Calculations with MEAM, performed in LAMMPS, are used to locate the biaxial strain in the (001) plane at which Rh (fcc) has a strain normal to the plane of 0.8 %, within 0.2 %. Calculations are available only at the following settings: -1.6, -0.8, +0.8 and +1.6 %.

At +0.8 %, the starting point, the calculation returns -0.7 %.

It is well established that a crystal that is stretched in a plane usually gets thinner across it. As the current result was too low, the setting -0.8 % was the sensible next choice, and it returned 0.7 %.

The search is complete after two runs: at -0.8 % the value is 0.7 %, within the tolerance.